We seek the thickness of a hydrogen-capped film with (111) faces that brings the band gap of Si (diamond) to 0.97 eV. The tolerance is 0.03 eV. Calculations use PBE in GPAW with local orbitals. Calculations are available only at 6.3, 9.5, 12.6 and 15.8 Å.

A first run at 6.3 Å yields 1.53 eV. The search began at an end of the available settings. That result exceeds the target. The next candidate is 9.5 Å, on the only side left. It yields 1.23 eV. The last step went the right way but not far enough. The next run, at 15.8 Å, gives 0.99 eV. It matches the target of 0.97 eV within the tolerance. No further runs are needed.